## Searching crystals that contain cadmium for a wanted elastic constant C33

Using VASP with PBEsol, candidates from 13 crystals that contain cadmium are calculated one by one until the elastic constant C33 matches 89.8 GPa within 3.0 GPa.

Known from earlier calculations, the formation energy of each candidate is given in the following table.

| candidate | structure | formation energy (eV/atom) |
|---|---|---|
| Cd5Te4Se | I-4m2 | -0.4075 |
| Cd3HgTe3S | R3m | -0.3402 |
| MgCdHgSe3 | P3m1 | -0.6511 |
| MgCd3SeS3 | R3m | -0.7886 |
| CdSe3C | R-3c | 0.2688 |
| LiCdSb | P6_3mc | -0.3369 |
| MgCdTe2 | P3m1 | -0.5970 |
| MgCdSe2 | R-3m | -0.8469 |
| CdSnSe2 | R-3m | -0.4504 |
| MgCd2AsP | P3m1 | -0.2188 |
| Cd3Hg3SeS5 | P3m1 | -0.3843 |
| Zn3CdSe2S2 | R3m | -0.6809 |
| MgZn2CdS4 | R3m | -0.8902 |

Among crystals that contain cadmium, earlier results show that a higher formation energy mostly goes with a lower elastic constant C33. We use this to choose the next candidate.

The search begins with LiCdSb, whose elastic constant C33 is 71.5 GPa.

With the value below the target, MgCdTe2 is chosen for its lower formation energy of -0.5970 eV/atom. It yields 62.8 GPa.

The result for MgCdTe2 moved away from the target, against the rule of thumb, so formation energy is not all that counts. The search goes on. With the value below the target, MgZn2CdS4 is chosen for its lower formation energy of -0.8902 eV/atom. It yields 118.5 GPa.

Next, a linear estimate from the last two results gives a formation energy of about -0.7391 eV/atom, so MgCd3SeS3 (-0.7886 eV/atom) is calculated. It gives 91.5 GPa.

The search among the candidates therefore ends with this crystal, whose result lies within the tolerance.